The question addressed here is at which strain along [010] under uniaxial stress the volume per atom of W4Se5S3 (Cm) reaches 19.411 Å³, within 0.030 Å³. It is answered by PET-OMat-S+D3(BJ) calculations in UPET. Only the settings -3, -1.5, 0, +1.5 and +3 % are accessible to the calculations.

Starting at 0 %, the calculation returns 19.080 Å³. The current value is too low. It is known that stretching a crystal usually gives it more volume. The search therefore moves to +1.5 %, which yields 19.244 Å³. From a linear estimate based on the last two runs, the target lies at about +3.0 %. The next run is therefore made at +3 %, the nearest available setting, and gives 19.405 Å³. The target, 19.411 Å³, is thus reached within the tolerance after three runs.